The question was what pressure brings the mean nearest-neighbour distance of HfVSiC (R3m) to 2.2375 Å, give or take 0.0030 Å. I searched for the answer with CHGNet 0.3.0 in the chgnet package. The settings available to me are 0, 5, 10 and 20 GPa, and nothing in between.

The first calculation was at 0 GPa. It came out at 2.2559 Å. The last result was too high, and since pressure usually brings the atoms closer together, 10 GPa was the sensible next setting. That run gave 2.2225 Å. The last two runs, joined by a straight line, point to about 5.5 GPa. I went with 5 GPa, the closest I could do, which gave 2.2372 Å. This meets the target of 2.2375 Å within the tolerance, and I ended the search after three runs.